For HfSe2 (CdI2 type), we search for the share of Hf replaced by Zr that gives a density of 6.181 g/cm³ within 0.100 g/cm³, using PBE+D3(BJ) in VASP. For this question, the data set offers runs at 0, 25, 50, 75 and 100 % and nowhere else.

At 50 %, the first calculation yields 6.669 g/cm³. The result exceeds the target. To learn which way to move, we add a run at 100 % and get 5.666 g/cm³. The last two runs, joined by a straight line, point to about 74 %. The closest available setting, 75 %, gives 6.163 g/cm³. This value falls within the tolerance of the target, so the search ends here after three runs.